For B2PN (P-4m2), the biaxial strain in the (001) plane that brings the mean nearest-neighbour distance to 1.764 Å within 0.001 Å was sought through calculations with GFN1-xTB in tblite. Calculations can be performed only at the following settings: -1.5, -1, -0.5 and 0 %.

At −1.5 %, the first calculation yielded 1.751 Å. Because stretching a crystal usually moves its atoms apart, a value that is too low indicates on which side the next setting should lie. Accordingly, −0.5 % was tried, with a result of 1.760 Å.

By a linear estimate, the target is reached at about −0.06 %. The run at the nearest setting, 0 %, yielded 1.764 Å. This lies within the tolerance, and the search was ended after three runs.